We look for a mean nearest-neighbour distance of 2.52 Å, within 0.03 Å, among 12 crystals that contain zirconium. Each candidate gets its own PET-OMat-S+D3(BJ) calculation in UPET 0.3.1. Already known for all candidates is the mean atomic mass, listed here:

\begin{tabular}{lrr}
\hline
candidate & structure & mean atomic mass (u) \\
\hline
ZrHfCl8 & P2 & 55.33 \\
ZrSnO4 & C2/m & 45.66 \\
ZrNCl & R-3m & 46.89 \\
ZrHfSn3Se5S5 & P3m1 & 78.73 \\
Zr3Se2S4 & C2/m & 62.21 \\
SrZrBr2O2 & P4mm & 61.77 \\
ZrHfTi2O8 & Imm2 & 41.12 \\
Cs4ZrHfIBr11 & Cm & 100.40 \\
ZrGeTe & P4/nmm & 97.15 \\
ZrHfSnSe6 & P3m1 & 95.81 \\
ZrTiO4 & I-4m2 & 33.85 \\
ZrHfSe4 & P2\_1/m & 97.60 \\
\hline
\end{tabular}

Among crystals that contain zirconium, those with a higher mean atomic mass mostly have a larger mean nearest-neighbour distance. We use this trend to choose the next candidate. We start with Cs4ZrHfIBr11, which gives 2.91 Å. The result is above the target, so we pick a crystal with a lower mean atomic mass. This is ZrHfSn3Se5S5, with 78.73 u. It yields 2.63 Å. Too high. Next comes Zr3Se2S4, whose mean atomic mass is lower at 62.21 u. Its result is 2.58 Å. A straight line through the two latest results hits the target at a mean atomic mass of roughly 42.39 u. The best match left is ZrHfTi2O8 with 41.12 u. Its value is 1.98 Å. The last two results, joined by a straight line, suggest a mean atomic mass of about 60.10 u. Next is SrZrBr2O2, whose mean atomic mass of 61.77 u comes nearest. It gives 2.50 Å. Its result lies within the tolerance of the target value, 2.52 Å. This crystal is the one sought.